## Which of the crystals that contain tin has the band gap we want

We have 10 crystals that contain tin and want one whose band gap is 6.601 eV, give or take 0.300 eV. We calculate the band gap for one candidate after another with r2SCAN+D3(BJ) in the unnamed code.

Earlier calculations already give the formation energy of each candidate, so we list them here.

| candidate | structure | formation energy (eV/atom) |
|---|---|---|
| Li6Si2SnF18 | P3 | −3.2639 |
| Zr2Sn2SeS7 | P3m1 | −1.2164 |
| ZrSnTe4 | P2/m | −0.5635 |
| Sn4TeS7 | P3m1 | −0.5190 |
| Li2SnF6 | P321 | −2.9860 |
| Ti2Sn2SeS7 | P3m1 | −1.0304 |
| Hf2Sn2SeS7 | P3m1 | −1.2192 |
| ZrSnO4 | I4_1/a | −2.7761 |
| ZrSn3Se8 | P2/m | −0.6950 |
| Li6SiSn2F18 | P3 | −3.1205 |

We lean on a trend from earlier results. In crystals that contain tin, the ones with a higher formation energy mostly show a smaller band gap, and that tells us where to look.

We start with ZrSnTe4, and its band gap comes out at 0.000 eV.

That is too low, so we pick a crystal with a lower formation energy: Li6SiSn2F18, at −3.1205 eV/atom, which gives 6.651 eV.

This crystal meets 6.601 eV, and we need to look no further.